### CoGe2 (Cmce): finding the biaxial strain in the (001) plane that gives a chosen volume per atom

The task is to find the biaxial strain in the (001) plane that gives CoGe2 (Cmce) a volume per atom of 13.939 Å³, to within 0.010 Å³. The volume per atom is calculated with PET-MAD-S 1.6 in UPET 0.3.1. Runs are possible at -0.5, 0, +0.5 and +1 % and at no other setting.

We begin at 0 %. The result is 14.037 Å³.

The current value is too high. Since stretching a crystal usually gives it more volume, the setting should move accordingly. The next run uses −0.5 %. Its value is 13.945 Å³.

This lies within the tolerance. The search ends here.